I search for the share of Zn replaced by Cd that gives ZnSe (zinc blende) a longitudinal speed of sound of 4.08 km/s, within 0.04 km/s. The runs use PET-OMAD-S in UPET. The available runs cover 0, 25, 50, 75 and 100 %, with nothing in between.

The first run, at 75 %, gives 3.73 km/s. That falls short of the target, but one run alone does not show which way to go. At 50 % I get 3.90 km/s. Drawing a straight line through the last two results, I expect the target near 24 %. I run the nearest available setting, 25 %, and get 4.11 km/s. It falls within the tolerance, which ends the search after three runs.